We have 11 crystals of three elements. We want one whose electronic permittivity is 9.0, give or take 0.5. The electronic permittivity comes from LDA calculations in VASP, one crystal after another.

Earlier calculations give the minimum direct gap of each candidate:

\begin{tabular}{lrr}
\hline
candidate & structure & minimum direct gap (eV) \\
\hline
ZrPtGe & half-Heusler & 1.9 \\
Ca2ZnO3 & P-3m1 & 3.6 \\
Th2SeN2 & I4/mmm & 1.7 \\
Al2CdTe4 & I-4 & 1.7 \\
YAlO3 & cubic perovskite & 3.4 \\
ZrHf3O8 & P2/m & 3.7 \\
SnSiO4 & Pc & 2.7 \\
LiInO2 & P6\_3/mmc & 2.0 \\
Mg3ZnS4 & P3m1 & 2.6 \\
HfPtSi & half-Heusler & 2.1 \\
LiScO2 & P6\_3/mmc & 3.8 \\
\hline
\end{tabular}

Among crystals of three elements, earlier results link minimum direct gap and electronic permittivity: those with a larger minimum direct gap mostly have a lower electronic permittivity. This helps us pick.

We calculate SnSiO4 first. It gives 3.0. Below the target. Next candidate: Th2SeN2, with a smaller minimum direct gap of 1.7 eV. Result: 9.2. So this is the crystal we were looking for.